Selecting from crystals that contain aluminium by Fermi velocity

Among 11 crystals that contain aluminium, the aim is a Fermi velocity of 2.96 ×10⁵ m/s within 0.40 ×10⁵ m/s. Candidates are calculated one after another with PBEsol in GPAW. The table below lists the volume per atom of each candidate, taken from earlier calculations.

\begin{tabular}{lrr}
\hline
candidate & structure & volume per atom (Å³) \\
\hline
TiTaAlRu & Pmmm & 15.186 \\
TiAl & P4/mmm & 15.794 \\
LiAl3 & Cu3Au type & 16.112 \\
AlW3 & R-3m & 15.502 \\
AlNiCu2 & P2/m & 11.721 \\
AlHg & WC type & 20.131 \\
Al3Cu & C2/m & 14.827 \\
NbMn2Al & Heusler & 13.082 \\
TiAlCoIr & Pmmm & 13.220 \\
Al2CuRh & P4/mmm & 13.152 \\
AlFe2Si & Heusler & 10.817 \\
\hline
\end{tabular}

Among crystals that contain aluminium, a larger volume per atom has mostly gone with a higher Fermi velocity in earlier results, and the search uses this as a guide.

The search begins with Al2CuRh, which gives 7.13 ×10⁵ m/s.

With the value above the target, AlFe2Si is tried next for its smaller volume per atom of 10.817 Å³. The result is 3.21 ×10⁵ m/s.

This is the crystal that was looked for, and the search ends here.